Calculations with PBEsol in GPAW 26.7.0 were used to determine the biaxial strain in the (10-10) plane for which AlIn2Cu3O6 (P-3m1) reaches a band gap of 0.59 eV, within 0.01 eV. The available runs are restricted to -1, -0.5, 0, +0.5 and +1 %, and intermediate settings were not computed.

The search began at 0 %, where the value is 0.51 eV. That falls short of the target. To learn which way to move, we ran a second calculation at +1 %, with a result of 0.41 eV. By a linear estimate from the last two results the target lies near −0.80 %, so the next run was at −1 %, the closest available, giving 0.59 eV. This is within the tolerance, which ends the search after three runs.